### Finding the biaxial strain in its plane for a target ionisation energy in BSb (single layer)

This search concerns BSb (single layer) and its ionisation energy. The target is 4.657 eV, with a tolerance of 0.008 eV. The setting to vary is the biaxial strain in its plane, and the runs use PBE+D3(BJ) in VASP 6.6.1. Calculations are available only at 0, +1.2, +2.4 and +3.6 %.

A first calculation at 0 % yields 4.491 eV. The first run was made at a setting at one end of the range, and its value was too low, so only settings on one side remain. The next run therefore uses +1.2 %, which gives 4.550 eV.

By a linear estimate, the target lies at about +3.4 %. We take the nearest available setting, +3.6 %. The result is 4.656 eV. This value is close enough to 4.657 eV. The search ends after three runs.